Goal: find, among 10 crystals that contain cadmium, a crystal whose shear modulus is within 1 GPa of 35 GPa. The shear modulus of each candidate is calculated separately with SevenNet-l3i5 in SevenNet.

Earlier calculations already provide the mean nearest-neighbour distance for each candidate. These values are:

| candidate | mean nearest-neighbour distance (Å) |
|---|---|
| Ba2SrCdFe2O6 (C2/m) | 2.22 |
| CdPtPb (P-43m) | 2.88 |
| MgAl4CdO8 (F-43m) | 1.96 |
| MgZnCd3Te5 (Cm) | 2.78 |
| Ga2Cd3Pt3 (Pmm2) | 2.63 |
| Mn2CdNi4Si (R-3m) | 2.42 |
| ZnCdSn2O6 (Cm) | 2.05 |
| CdCoSb4 (P2_1/c) | 2.60 |
| MnCdS2 (Pmn2_1) | 2.45 |
| Zn4CdCuO6 (Cm) | 2.01 |

Among crystals that contain cadmium, a larger mean nearest-neighbour distance has mostly gone with a lower shear modulus in earlier results, and the search uses this as a guide.

The search begins with MgAl4CdO8, which gives 75 GPa. Since the value is above the target, the next candidate has a larger mean nearest-neighbour distance: Ga2Cd3Pt3 at 2.63 Å, giving 15 GPa. A straight line through the last two results puts the target at a mean nearest-neighbour distance of about 2.41 Å. Of the remaining crystals, Mn2CdNi4Si comes nearest (2.42 Å) and gives 35 GPa. This is the crystal the search was looking for.